The density of states near the Fermi level of crystals that contain ruthenium: selection of a crystal with the wanted value

Sought is the crystal among 10 crystals that contain ruthenium with a density of states near the Fermi level of 0.74 states/eV per atom, within 0.02 states/eV per atom. The density of states near the Fermi level is calculated one candidate at a time with PBE in VASP 6.6.1. Relaxation of the crystal structures had been carried out with PBEsol in advance.

Each candidate is listed below together with its known mean atomic mass.

```
candidate   structure  mean atomic mass (u)
Ru2SiGe        P2_1/m                  75.7
RuPbS4           Cmmm                  72.8
RuW              R-3m                 142.5
Rh5Ru            C2/m                 102.6
Ta2NbRu3       P4/mmm                 126.3
Ti2IrRuSi4         Pm                  62.7
TiCuAgRu         P4mm                  80.1
RuWP2          Pmn2_1                  86.7
BaCaRu2O6          Pm                  47.6
TiGaNiRu         P4mm                  69.3
```

For crystals that contain ruthenium, earlier calculations indicate that the density of states near the Fermi level is mostly higher where the mean atomic mass is higher. Candidates are selected with this in mind.

TiCuAgRu is calculated first, giving 0.32 states/eV per atom.

Too low. A higher mean atomic mass is chosen next, that of Ta2NbRu3 (126.3 u), which yields 0.74 states/eV per atom.

This crystal is therefore the one that was sought, and the search ends.